The question is at which share of Pb replaced by Sn the Debye temperature of PbSe (rock salt) reaches 188 K, within 3 K. This can be answered with calculations using PET-MAD-S 1.6 in UPET. The set of settings is fixed at 0, 25, 50, 75 and 100 %, and runs outside that set are not possible.

The first calculation is at 100 % and yields 229 K. At an end of the range, the first value was too high. There is nothing further out to try, so the search steps inward to 50 %, where the value is 200 K.

A straight line through the last two runs reaches the target at about 29 %. The nearest available setting is 25 %, which gives 188 K. That counts as a match for the target, and the search is finished after three runs.